At which strain along [110] under uniaxial stress does the volume per atom of SiO2 (rutile) come to 7.310 Å³, within a tolerance of 0.009 Å³? Calculations with non-SCC DFTB, carried out in DFTB+ 25.1, are used to answer this. Runs were possible at -3.6, -2.4, -1.2 and 0 % only, and the discussion below is confined to these settings.

A first run is made at -2.4 %, yielding 7.363 Å³.

At -3.6 %, the calculation gives 7.306 Å³. This setting was selected because the preceding value was too high and because stretching a crystal usually gives it more volume. The result agrees with the target of 7.310 Å³ to within the tolerance, so no further runs are required.